Here the goal is a volume per atom of 25.432 Å³ for PbCl2 (Pnma), within 0.020 Å³, and the setting to vary is strain along [100] under uniaxial stress. All runs use PBEsol in the unnamed code. Runs were only possible at -1.6, -0.8, 0, +0.8 and +1.6 %, so the answer is limited to those points.

At -0.8 %, the first calculation comes out at 25.517 Å³. The value so far is too high. Since stretching a crystal usually gives it more volume, the next setting to try is -1.6 %, which gave 25.434 Å³. With that, the target is met within tolerance and no further runs are needed.